Tuning the volume per atom of Fe3CoNi7Pd (Pmm2) by biaxial strain in the (001) plane

The target is a volume per atom of 11.58 Å³ for Fe3CoNi7Pd (Pmm2), to within 0.01 Å³. The setting varied is biaxial strain in the (001) plane, and each run uses EAM in LAMMPS. Calculations are available only at the following settings: -0.75, 0, +0.75 and +1.5 %.

The first run, at 0 %, gives 11.50 Å³. The value so far is too low. Since stretching a crystal usually gives it more volume, the next setting is +0.75 %, on the side this points to. It gives 11.55 Å³. A straight line through the last two runs reaches the target at about +1.20 %. The nearest available setting is +1.5 %, which gives 11.58 Å³. Here the result is close enough to 11.58 Å³ to fall within the tolerance, which ends the search.

Listed in order of execution, the runs are as follows.

```
strain (%)  volume per atom (Å³)
0                          11.50
0.75                       11.55
1.5                        11.58
```